Exercise: search 12 crystals that contain fluorine for a band gap on the k-point mesh of 4.06 eV. The tolerance is 0.20 eV. We calculate one candidate at a time with PBE+U in VASP. Gaps under 0.1 eV are given as zero. We already know the formation energy for every candidate from earlier calculations. They are collected in the following table.

| candidate | structure | formation energy (eV/atom) |
|---|---|---|
| K2MgCrF7 | Imma | −3.34 |
| Cs3V2O2F7 | C2/c | −3.02 |
| Na6TiCr2F18 | P321 | −3.12 |
| NaTiFeF6 | P321 | −3.14 |
| MnReO3F2 | Cmcm | −2.32 |
| VFeAu2F7 | Imma | −2.02 |
| GaCoF5 | Cmcm | −2.64 |
| CsCrPdF6 | Imma | −2.56 |
| K6TiMn2F18 | P-3m1 | −3.07 |
| CdCoAgF6 | P-31c | −2.05 |
| Ba3Mn2O5F2 | I4/mmm | −2.94 |
| Ba2Mn3F10 | C2/m | −3.45 |

Among crystals that contain fluorine, a higher formation energy mostly goes with a smaller band gap on the k-point mesh. This is known from earlier results. It helps us choose the next candidate. A first calculation for Na6TiCr2F18 yields a band gap on the k-point mesh of 1.90 eV. This is too low. So we choose a crystal with a lower formation energy: Ba2Mn3F10, with −3.45 eV/atom. It gives 3.86 eV. That is close enough to 4.06 eV. This crystal is our answer.